At which pressure does the maximum zone-centre phonon frequency without LO shift of Sb2Te2S (R3m) come to 213.91 cm⁻¹, within 0.90 cm⁻¹? We answer this with PBE+D3 calculations in CP2K 2026.2. We can only run the calculation at 0, 1.5, 3 and 6 GPa.

To begin with, we calculate at 0 GPa and get 204.83 cm⁻¹.

A first run at the outermost setting gave a value that was too low. The only way to go from there is toward the other end, so we tried 1.5 GPa next and got 208.83 cm⁻¹.

Following a straight line through the last two runs, the target falls at about 3.4 GPa. So the next run is at 3 GPa, the nearest available setting, giving 213.37 cm⁻¹.

This meets the target of 213.91 cm⁻¹ within the tolerance, so no further runs are needed.